## Finding the share of C replaced by B that gives Ta3NbC2 (P2/m) a chosen lattice parameter c

The goal is to find the share of C replaced by B that gives Ta3NbC2 (P2/m) a lattice parameter c of 9.942 Å, within 0.003 Å. Calculations with r2SCAN in VASP are used for this. The calculations can only be done at 0, 6.25, 12.5 and 25 %.

At 25 %, the first run gives 9.968 Å.

A value above the target at the end of the range leaves only one direction open. The run with 6.25 % comes next and gives 9.923 Å.

The last two runs define a straight line. This line reaches the target at roughly 14.2 %. The run at the nearest setting, 12.5 %, gives 9.940 Å.

This is within the tolerance. The search is complete.